The search covers 12 scandium-doped crystals, with the goal of a substitution energy of 0.4 eV within 0.1 eV. One candidate at a time is calculated with PBE+D3(BJ), run in GPAW. The change in volume per atom of each candidate is already known from earlier calculations and is listed in the table below.

| candidate | crystal structure | defect | change in volume (%) |
|---|---|---|---|
| TaNbSe2S2 | P-6m2 | Sc-doped, cell of 24 atoms | 1.526 |
| WMoTe2S2 | P3m1 | Sc-doped, cell of 24 atoms | 1.622 |
| HfS2 | CdI2 type | Sc-doped, +3% biaxial strain in the (0001) plane, cell of 27 atoms | −2.161 |
| HfNbS4 | P-3m1 | Sc-doped, cell of 24 atoms | −1.505 |
| WMo3Se8 | P-6m2 | Sc-doped, cell of 36 atoms | 1.208 |
| VMoSeS3 | P3m1 | Sc-doped, cell of 24 atoms | 2.342 |
| Nb4TeSe7 | P3m1 | Sc-doped, cell of 36 atoms | 1.095 |
| WTeSe | P3m1 | Sc-doped, cell of 36 atoms | 1.529 |
| TiAsCl | P3m1 | Sc-doped, −1% biaxial strain in the (0001) plane, cell of 27 atoms | 1.121 |
| W2Mo2Se5S3 | P3m1 | Sc-doped, cell of 36 atoms | 1.327 |
| MoTeS | Cm | Sc-doped, cell of 27 atoms | 1.225 |
| WMoSe4 | P-3m1 | Sc-doped, cell of 36 atoms | 1.382 |

The search is guided by a trend seen in earlier results for scandium-doped crystals, where a larger change in volume per atom mostly comes with a lower substitution energy.

For Sc-doped HfNbS4, the first candidate, the result is 0.2 eV. As the result falls short of the target, we turn to a crystal with a smaller change in volume per atom, namely Sc-doped HfS2 (−2.161 %), which yields 0.4 eV. This is the crystal the search was looking for, so no further candidates need to be checked.